The question is which of 8 crystals of space group Cm has an effective electron mass of 0.12 mₑ to within 0.01 mₑ. The effective electron mass is obtained candidate by candidate from PBE calculations in VASP 6.6.1. For reference, the table lists the minimum direct gap of each candidate, taken from earlier calculations.

```
candidate,minimum direct gap (eV)
Al3Ga4InN8,1.74
Al5GaP5N,0.84
Al4As3F3,1.90
CsKH4SO5,4.34
Mg7HgSe2S6,1.86
Al3Ga2As3P2,1.53
Al3BP4,0.83
AlGaSbAs,0.34
```

To decide which candidate to try, we rely on earlier results for crystals of space group Cm, in which those with a larger minimum direct gap mostly also have a larger effective electron mass. Beginning with CsKH4SO5, we find an effective electron mass of 1.06 mₑ. The result is too high, so we pick AlGaSbAs, which has a smaller minimum direct gap of 0.34 eV. Its calculation gives 0.05 mₑ. A linear estimate based on the last two results gives a minimum direct gap of about 0.62 eV, and Al3BP4, with 0.83 eV, is closest among the remaining candidates. Its result is 0.32 mₑ. After three runs, the search stops without finding the crystal it was meant to find. The rule behind the search and the values obtained so far place the wanted minimum direct gap between 0.34 eV and 0.83 eV, but no remaining candidate has a minimum direct gap in that range. Of the crystals computed, AlGaSbAs came closest, with 0.05 mₑ.